Setting the lattice parameter a of HfTiO2 (R-3m) by varying the pressure

We seek the pressure at which HfTiO2 (R-3m) has a lattice parameter a of 2.855 Å. A deviation of 0.003 Å is accepted. The lattice parameter a is calculated with PBEsol, using VASP. Runs are possible at 0, 5, 10 and 15 GPa, and at no other setting.

The search starts at 5 GPa, which gives 2.873 Å. So far the result is too high. It is known that pressure usually shortens the lattice parameters. The search therefore moves to 15 GPa. The value there is 2.837 Å. Drawing a straight line through the last two points, we expect the target near 10.0 GPa. The run at 10 GPa, the nearest setting, gives 2.855 Å. That value falls within the tolerance, and the search stops here.